Target volume per atom for Sc6GaN7 (Immm): search over the biaxial strain in the (001) plane

This section finds the biaxial strain in the (001) plane that gives Sc6GaN7 (Immm) a volume per atom of 11.48 Å³. The tolerance is 0.02 Å³. SevenNet-l3i5 calculations in SevenNet are used. The available settings are -1, -0.5, 0, +0.5 and +1 %. No other settings can be run.

We start at 0 %. The result is 11.32 Å³. The last result is too low, and stretching a crystal usually gives it more volume. The next setting is +0.5 %. It yields 11.40 Å³. Drawing a straight line through the last two results gives about +1.00 %. At +1 %, the nearest setting, the result is 11.49 Å³. That is close enough to 11.48 Å³. No further runs are needed.